Finding a match for a given ionisation energy in films that contain magnesium

Task: find which of 14 films that contain magnesium has an ionisation energy of 5.330 eV, within 0.070 eV. The ionisation energy is calculated for one candidate at a time, with PBEsol in GPAW 26.7.0. The table lists the band gap for each candidate, from earlier calculations.

\begin{tabular}{lrrr}
\hline
candidate & crystal structure & film & band gap (eV) \\
\hline
MgZn2CdO4(010) & – & 11 Å, Cd at the surface & 0.65 \\
Mg2Sn(111) & antifluorite & 11.7 Å & 0.21 \\
MgGeP2(110) & I-42d & 4.1 Å & 1.34 \\
Mg2AsI(11-20) & R3m & 4.4 Å & 1.91 \\
MgCdSeS(11-20) & P3m1 & 8.3 Å & 2.29 \\
MgS2(11-20) & R-3m & 5.9 Å & 1.05 \\
MgSiO3(100) & C2/m & 5.2 Å & 2.96 \\
MgZnCdTe3(10-10) & P6\_3mc & 3.9 Å & 2.02 \\
MgSnN2(11-20) & P3m1 & 6.8 Å & 0.46 \\
MgSnO2(010) & P2\_1/m & 7.1 Å & 1.73 \\
MgO(11-20) & P6\_3/mmc & 8.7 Å & 3.06 \\
MgTiBi2O6(11-20) & R-3 & 5.6 Å & 3.06 \\
MgZnTe2(11-20) & P3m1 & 4.4 Å & 2.83 \\
MgSiN2(11-20) & P3m1 & 6.2 Å & 1.90 \\
\hline
\end{tabular}

For films that contain magnesium, earlier results show a trend: those with a larger band gap mostly have a higher ionisation energy. The search uses this. Start: Mg2Sn(111), with an ionisation energy of 3.416 eV. The result is below target. We move to a larger band gap and pick MgSiO3(100) (2.96 eV). Result: 6.384 eV. By a straight line through the last two results, the target lies near 1.98 eV in band gap. MgZnCdTe3(10-10) is closest at 2.02 eV. It gives 5.405 eV. A straight line through the last two results puts the target at a band gap of about 1.95 eV. Of those left, Mg2AsI(11-20) comes nearest (1.91 eV). It gives 5.276 eV. The target was 5.330 eV. This crystal meets it, so the search stops.